Finding a crystal with a given effective electron mass among crystals that contain indium

We have 14 crystals that contain indium. We look for one with an effective electron mass of 0.71 mₑ, within 0.03 mₑ. Each candidate is calculated separately with r2SCAN, using VASP 6.6.1. Each candidate's minimum direct gap is known from earlier calculations and is shown in the table.

| candidate | structure | minimum direct gap (eV) |
|---|---|---|
| InAg7O4 | R-3m | 0.896 |
| In2Sn3O6 | I4/mmm | 0.401 |
| Ga2In2GeO8 | C2/m | 2.197 |
| RbKInAgCl6 | F-43m | 1.518 |
| In2SeS | Pmn2_1 | 1.911 |
| Ga2InAs3 | I-4m2 | 0.467 |
| Zn2AlIn3O8 | R-3m | 2.288 |
| LaInAu2O4 | C2/m | 1.827 |
| MgZrInIr | F-43m | 1.529 |
| Al2GaIn2As5 | R3m | 0.607 |
| AlGa2InSb4 | Pmm2 | 0.527 |
| TaInO4 | Cmmm | 2.989 |
| K3InCl6 | Fm-3m | 4.396 |
| ScInN2 | P4/mmm | 1.314 |

To choose, we look at earlier results for crystals that contain indium. There, a larger effective electron mass mostly goes with a larger minimum direct gap.

We start with LaInAu2O4. The result is 0.45 mₑ. We are too low. A crystal with a larger minimum direct gap should help. TaInO4 has 2.989 eV and gives 0.72 mₑ. This crystal is the one we were looking for.